To find which of 8 crystals of space group Cm has a band gap of 0.725 eV within 0.030 eV, calculations with PBE+D4 in CP2K 2026.2 were carried out candidate by candidate. Prior to these calculations, the structures were relaxed with PBE+D3(BJ).

The mean atomic mass of each candidate is already known and is listed below.

<table>
<tr><th>candidate</th><th>mean atomic mass (u)</th></tr>
<tr><td>La2C2IBr</td><td>84.77</td></tr>
<tr><td>GaIn3Se4</td><td>91.26</td></tr>
<tr><td>Si2AsP</td><td>40.52</td></tr>
<tr><td>BiSb3Te6</td><td>133.99</td></tr>
<tr><td>In4TeSe2S</td><td>97.11</td></tr>
<tr><td>HgPBr</td><td>103.82</td></tr>
<tr><td>As4Se3S3</td><td>63.28</td></tr>
<tr><td>In3Se2S</td><td>89.08</td></tr>
</table>

Among crystals of space group Cm, a higher mean atomic mass has been found in earlier results to go mostly with a smaller band gap, and the choice of candidates was guided accordingly.

For La2C2IBr, the first candidate, the calculation gave 0.000 eV. Too low a result led to the choice of a crystal with a lower mean atomic mass, namely Si2AsP (40.52 u), which yielded 0.707 eV. With this, the sought crystal was found after two runs in total.